Let's find a crystal among 11 crystals of three elements whose density is 2.430 g/cm³, within 0.200 g/cm³. We run VASP with PBE on one candidate at a time. We don't have to calculate the mean atomic mass. It is already known for all candidates:

```
candidate  structure  mean atomic mass (u)
TiNbO4          R-3m                    34
Ge4TeS3        Pm-3m                    64
TaCo6Mo        P-6m2                    79
Zn3CdSe4         R3m                    78
HfSn3S8         R-3m                    66
ZnSO4           Pnma                    27
KClO4           Pnma                    23
YbPbTe2         R-3m                   159
NiWSi4          C2/m                    59
Mn4Te3Se       P-6m2                    85
Cr2PI           Amm2                    65
```

To choose the next candidate, we lean on earlier results for crystals of three elements, which show that those with a higher mean atomic mass mostly have a higher density.

Our first choice is TaCo6Mo, and we get 11.173 g/cm³. Too high. KClO4, whose mean atomic mass is 23 u, is lower in mean atomic mass and gives 2.360 g/cm³. This result is close enough to 2.430 g/cm³, which makes it the crystal we were after.